The task was to find the biaxial strain in the (010) plane at which the band gap of Cu2SiS3 (Cmc2_1) reached 0.963 eV, within 0.010 eV. This was determined with LDA calculations in Quantum ESPRESSO 7.5. All calculations used structures previously relaxed at the r2SCAN level. Only the settings 0, +0.75, +1.5 and +2.25 % were available for runs.

The first run, at 0 %, gave 1.238 eV. The initial setting was at one end of the range, and the result was too high. All remaining candidates lay on one side of it. The next run used +1.5 % and gave 1.061 eV. A straight line through the last two runs reached the target at about +2.33 %. The nearest available setting was +2.25 %, which gave 0.968 eV. At +2.25 %, the value of 0.968 eV was within tolerance, and the search ended after three runs.